Goal: find, among 11 films with (010) faces, a crystal whose electron affinity is within 0.1 eV of 1.5 eV. The electron affinity of each candidate is calculated separately with TPSS in VASP 6.6.1. All calculations used structures relaxed beforehand with PBEsol.

For each candidate, the band gap is known from earlier calculations:

```
candidate        crystal structure                     film  band gap (eV)
Al4Sb3As(010)                   Cm                   10.7 Å          0.549
AlGa2In2P5(010)               Imm2                    4.0 Å          1.768
BaSn2PbS4(010)                   –  12 Å, Pb at the surface          1.876
Al3AsP2(010)                  Imm2                   11.7 Å          1.107
Y2HfGeO7(010)                   Cm                    4.6 Å          3.368
In3As2P(010)                  Imm2                   19.2 Å          0.681
HfTiO4(010)               P2_12_12                    5.1 Å          3.151
HfO2(010)                   P2_1/c                   10.3 Å          1.965
GeSe2(010)                    Fdd2                   15.7 Å          1.520
SnSiO4(010)                   Cmmm                   16.1 Å          1.621
LaYSc2O6(010)                   Cm                    5.2 Å          2.927
```

For films with (010) faces, earlier results indicate that the electron affinity is mostly smaller where the band gap is larger. The choice of candidates follows this trend.

For AlGa2In2P5(010), the first candidate, the electron affinity comes out at 3.6 eV. Since the value is above the target, the next candidate has a larger band gap: HfTiO4(010) at 3.151 eV, giving 3.6 eV. That is too high, so a crystal with a larger band gap comes next: Y2HfGeO7(010), with a band gap of 3.368 eV. It gives 1.5 eV. This value matches the target of 1.5 eV within the tolerance, so the search ends with this crystal.